The aim here is to find the biaxial strain in the (10-10) plane for which CdZnS2 (R3m) has a mean nearest-neighbour distance of 2.4050 Å, to within 0.0008 Å. Calculations were carried out with UPET 0.3.1 at the PET-OMat-S level. Runs are available at -1.5, -1, -0.5 and 0 % and at no other settings.

The initial setting of 0 % results in 2.4112 Å. The value obtained so far is too high. Since stretching a crystal usually moves its atoms apart, the next run was made at −1 %, which gives 2.4000 Å. The last two values, joined by a straight line, point to about −0.55 %. Since −0.5 % is the closest available setting, it was used next and gives 2.4053 Å. With the target of 2.4050 Å now matched within the tolerance, the search ends after three runs.